Among 8 crystals that contain indium, one with a Debye temperature of 786.84 K, within 5.00 K, was sought. Candidates were calculated one after another with PET-OMAD-S, using UPET.

The mean nearest-neighbour distance of each candidate, known from earlier calculations, was as follows.

\begin{tabular}{lrr}
\hline
candidate & structure & mean nearest-neighbour distance (Å) \\
\hline
Al2GaIn2Sb4As & C2 & 2.643 \\
GaIn3As2N2 & P-4m2 & 2.271 \\
Ga3In2P5 & R3m & 2.402 \\
In4AsP3 & P-43m & 2.561 \\
MgIn4CdS8 & F-43m & 2.529 \\
Sc8AlInN10 & R-3m & 2.214 \\
AlInBiAs & R3m & 2.578 \\
GaInSb2 & R3m & 2.695 \\
\hline
\end{tabular}

Among crystals that contain indium, a larger mean nearest-neighbour distance had mostly gone with a lower Debye temperature in earlier results. The choice was guided by this.

The calculation for MgIn4CdS8, the starting candidate, gave 263.51 K. Since the value fell short of the target, the next candidate was GaIn3As2N2, with a smaller mean nearest-neighbour distance of 2.271 Å. Its result was 270.76 K. The result was too low, so a crystal with a smaller mean nearest-neighbour distance was taken next: Sc8AlInN10, whose mean nearest-neighbour distance is 2.214 Å. It gave 788.56 K. The search ended here, since this was the crystal that had been sought.